Pressure as a control parameter for the volume per atom of Zr3TiO8 (Amm2)

The aim here is to find the pressure at which the volume per atom of Zr3TiO8 (Amm2) equals 10.463 Å³ to within 0.040 Å³. The calculations use PBEsol as implemented in Quantum ESPRESSO. Calculations are available only at 0, 4, 8 and 12 GPa.

At 12 GPa, the starting point, the value is 10.176 Å³. So far the value is too low. It is known that pressure lowers the volume per atom. The next run accordingly used 4 GPa and obtained 10.553 Å³. Because the target lies between the values at 4 GPa and 12 GPa, the search continues at 8 GPa, where the result is 10.353 Å³. Between 4 GPa and 8 GPa no further setting is available, and neither of their results lies within the tolerance of the target value. The target, 10.463 Å³, would be reached at about 5.8 GPa on a straight line between them. The closest result is that of 4 GPa, 10.553 Å³.